For V3GeSe8 (single layer), we look for the biaxial strain in its plane giving a film height of 3.003 Å, accepting results within 0.007 Å. The calculations use PET-OMat-S in UPET. Calculations can be carried out only at 0, +1.2, +2.4 and +4.8 %, so any answer is restricted to these settings.

A first calculation at +2.4 % returns 2.975 Å. This is too low, and one run does not show which way to go, so a second run is made at +4.8 %. It gives 2.903 Å. The last two runs, joined by a straight line, point to about +1.5 %. Running at the nearest available setting, +1.2 %, gives 3.007 Å. This meets the target of 3.003 Å within the tolerance, which concludes the search.